This part asks at which pressure the lattice parameter c of Si3SnC2 (I-4m2) comes to 19.966 Å, with a tolerance of 0.070 Å. To answer this, calculations were run with PBE in VASP. Only a fixed set of settings is available for the runs, namely 0, 5, 10 and 20 GPa.

The search starts at 10 GPa, where the result is 19.243 Å.

Because pressure usually shortens the lattice parameters, and the value at this point is too low, it makes sense to move to 5 GPa. This run gave 19.549 Å.

Following a straight line through the last two points, the target should be reached at about -1.8 GPa. At 0 GPa, the closest setting available, the result is 19.944 Å.

This is within the tolerance of the target, so the search ends here.